**What thickness of a film with (11-20) faces brings Hg2TeSe (R3m) to the wanted electron affinity**

We look for the thickness of a film with (11-20) faces that brings the electron affinity of Hg2TeSe (R3m) to 4.332 eV, allowing a deviation of 0.040 eV. Each run uses PBE in GPAW. The structures used here come from an earlier relaxation with PBEsol. The available settings are 4.5, 6.7, 9 and 11.2 Å, and no other values can be run.

At 4.5 Å, the first calculation gives 3.884 eV.

Next comes 6.7 Å, which gives 4.314 eV. It is chosen because the first run, made at the extreme setting, gave a value that was too low, so only settings on the opposite side are left to try.

Since this value lies within the tolerance, no further run is needed.